Calculations with MACE, using MACE-MPA-0, are employed to determine the share of N replaced by C at which the mean nearest-neighbour distance of TiMo3N4 (P-6m2) equals 2.183 Å to within 0.002 Å. Calculations are, however, available only at 0, 25, 50, 75 and 100 %, so the answer must be drawn from these settings alone.

The calculation at 50 % returns 2.162 Å. As the value is below the target and the direction is not yet known, a second point is taken at 100 %, giving 2.182 Å. This agrees with the target of 2.183 Å to within the tolerance, and the search ends after two runs.